We look for the biaxial strain in the (110) plane at which TiSiC2 (P-4m2) has a volume per atom of 11.200 Å³, within 0.010 Å³. The runs use LDA in CP2K. The set of settings for which results can be obtained is limited to -2.4, -1.6, -0.8 and 0 %.

The first run, at 0 %, gives 11.320 Å³. With the value too high, the next setting is chosen on the side indicated by physics: stretching a crystal usually gives it more volume. This gives −0.8 %, with the result 11.260 Å³. Fitting a straight line to the last two runs gives roughly −1.60 %. The closest setting is −1.6 %, where the value is 11.194 Å³. The result lies within the tolerance, and the search stops here, after three runs.

The runs described above are listed below in the order in which they were made.

\begin{tabular}{lr}
\hline
strain (\%) & volume per atom (Å³) \\
\hline
0 & 11.320 \\
-0.8 & 11.260 \\
-1.6 & 11.194 \\
\hline
\end{tabular}